## Finding the biaxial strain in the (100) plane that gives CsPbBrCl2 (P4/mmm) a chosen band gap

Which biaxial strain in the (100) plane yields a band gap of 2.08 eV (within 0.01 eV) for CsPbBrCl2 (P4/mmm)? We answer with r2SCAN calculations in VASP 6.6.1. Only -3, -2, -1 and 0 % are available as settings for the runs.

A first run at 0 % returns 2.13 eV. The run at the extreme setting returns a value above the target. This leaves settings on one side only, and the next candidate there is -2 %. It yields 2.03 eV.

The linear estimate from the last two runs points to about -1.0 %. We run at -1 %, the closest available setting, and obtain 2.08 eV. With this run the target 2.08 eV is met within the tolerance. The search is complete after three runs.